**Search for a target band gap among crystals of space group I-42d that contain selenium**

Which of 12 crystals of space group I-42d that contain selenium has a band gap of 2.791 eV, within 0.090 eV? The band gap is calculated with TASK in GPAW 26.7.0, one candidate at a time. The structures used here had been relaxed with r2SCAN in a previous step. The table below gives the known mean atomic mass of every candidate.

| candidate | mean atomic mass (u) |
|---|---|
| InCuSe2 | 84.1 |
| LiGaSe2 | 58.7 |
| GeSe2 | 76.9 |
| AlAgSe2 | 73.2 |
| TlAgSe2 | 117.5 |
| AlAuSe2 | 95.5 |
| SnSe2 | 92.2 |
| ScAgSe2 | 77.7 |
| HfSe2 | 112.1 |
| InAgSe2 | 95.2 |
| AlCuSe2 | 62.1 |
| ZrSe2 | 83.1 |

The choice is guided by earlier results for crystals of space group I-42d that contain selenium, in which a higher mean atomic mass mostly coincides with a smaller band gap.

We start with LiGaSe2, which gives 3.642 eV. The value is too high, so we turn to GeSe2, whose mean atomic mass is higher at 76.9 u. Its result is 2.519 eV. A linear estimate from the last two results places the target near a mean atomic mass of 72.5 u. The closest remaining candidate is AlAgSe2, at 73.2 u, with 2.778 eV. The crystal matches the target value 2.791 eV within the tolerance, which ends the search.